For Ga2Pt (antifluorite), the question is what share of Ga replaced by Al gives a volume per atom of 17.252 Å³, within 0.003 Å³. Runs at different settings were calculated in CP2K with PBEsol. It should be kept in mind that runs are possible only at 0, 12.5, 50, 75 and 100 %.

A first run is made at 12.5 %, and it gives 17.359 Å³. The result lies above the target, but with only one run it is not clear which way to move. A second run at 50 % gives 17.277 Å³. The direction was right, but the step was not large enough, so 75 % is tried next and gives 17.258 Å³. The change went the right way without reaching the target. Going further, to 100 %, gives 17.244 Å³. The target of 17.252 Å³ lies between the results for 75 % and 100 %, which are neighbouring settings, but neither result is within the tolerance. The closest is 75 %, with 17.258 Å³. A straight line between the two results reaches the target at about 86 %.